Sought here is the biaxial strain in the (100) plane at which Sc3AlN4 (P2/m) attains a density of 4.360 g/cm³, within 0.007 g/cm³, as calculated with PET-OMAD-S in UPET. Only the following settings are available for the runs: -0.75, 0, +0.75 and +1.5 %.

The first run, at +0.75 %, gives 4.262 g/cm³. So far the value is too low. Since stretching a crystal usually lowers its density, the next setting lies on the side that corrects this, and 0 % gives 4.307 g/cm³. Drawing a straight line through the last two results puts the target near -0.88 %, so the next run is at -0.75 %. It gives 4.356 g/cm³. This lies within the tolerance, and the search ends here.

In the table that follows, each run is given in the order in which it was performed.

| strain (%) | density (g/cm³) |
|---|---|
| 0.75 | 4.262 |
| 0 | 4.307 |
| -0.75 | 4.356 |